For InN (rock salt), we look for the share of In replaced by Sc that gives a shear modulus of 110.1 GPa (within 1.0 GPa). Calculations with PET-MAD-S 1.6 in UPET will tell us. Runs are possible at 0, 25, 50, 75 and 100 %, and at no other setting.

The first run is at 100 %. It gives 171.0 GPa.

We started at the extreme setting. The value was too high. So we can only move in one direction, and 50 % comes next. It gives 125.2 GPa.

From a straight line through the last two results, we expect the target near 34 %. The nearest setting on offer is 25 %. There we get 112.7 GPa.

Right direction, too small a step. We continue to 0 %. There the value is 105.4 GPa.

The search ends without a match. Settings 0 % and 25 % are neighbours, and the target of 110.1 GPa falls between their results. Neither result is close enough. The nearer one is 25 %, at 112.7 GPa. Drawing a straight line between them, we would expect the target at about 16 %.